This section identifies which of 10 crystals of the CdI2 type has a static permittivity of 6.22, within 0.50. The static permittivity is calculated for one candidate at a time with PBE+D3(BJ) in VASP.

From earlier calculations, the candidates have the following values of minimum direct gap.

```
candidate	minimum direct gap (eV)
CaBr2	4.7
ZrS2	1.4
MgF2	6.8
CdCl2	3.6
MgI2	3.8
BaI2	3.9
HfO2	4.9
PtO2	1.9
MgCl2	5.6
MgBr2	4.4
```

The choice of candidates rests on a trend seen in earlier results for crystals of the CdI2 type, where a larger minimum direct gap mostly comes with a lower static permittivity.

1. Calculated first, CaBr2 has a static permittivity of 5.60.
2. As the result falls short of the target, the next candidate has a smaller minimum direct gap. This is MgBr2, at 4.4 eV, which gives 6.22.

The result matches the target of 6.22 within the tolerance, so this is the crystal that was looked for.